Calculations with PBE in VASP are used to find, among 14 crystals of space group P-4m2, one with a density of 7.9 g/cm³ within 0.2 g/cm³. Each calculation treats a single candidate.

The mean atomic mass of each candidate is already known and is listed in the following table.

| candidate | mean atomic mass (u) |
|---|---|
| ZnBe3Se4 | 51.04 |
| Zr2PdS3 | 64.17 |
| SiC3 | 16.03 |
| TaW2Ge3 | 127.75 |
| Hf2SeS3 | 88.69 |
| Ge3Te2S | 84.19 |
| Be2GeN2 | 23.73 |
| AlB3P4 | 22.91 |
| B3N | 11.61 |
| Ga3In2As3 | 82.95 |
| Al3BP4 | 26.96 |
| GaB2As3 | 52.68 |
| ReP2 | 82.72 |
| Ca3Zr2N | 52.78 |

The selection relies on a trend found earlier for crystals of space group P-4m2: a higher mean atomic mass mostly accompanies a higher density.

SiC3 is calculated first and gives 3.3 g/cm³.

The value lies below the target. Choosing a higher mean atomic mass, the next candidate is ReP2 at 82.72 u, giving 8.0 g/cm³.

The crystal sought has thereby been found, after two runs in total.